What share of O replaced by P puts the lattice parameter c of SnO2 (rutile) at 3.221 Å? Within 0.004 Å is good enough. We try settings one by one with PBEsol in the unnamed code. We can't pick any setting we like. We can run at 0, 3.12, 6.25 and 12.5 %, and only there.

At 0 %, the result is 3.212 Å. That's our starting point. The first run used the extreme setting. Its value came out too low. That leaves one direction. We try 6.25 % and get 3.267 Å.

The target is caught between 0 % and 6.25 %. We go to 3.12 %, between the two, and get 3.234 Å. Look at 0 % and 3.12 %. They are next to each other, and 3.221 Å lies between their results. But neither is within the tolerance. 0 % is closer, with 3.212 Å. If we join the two results with a straight line, we reach 3.221 Å at roughly 1.3 %.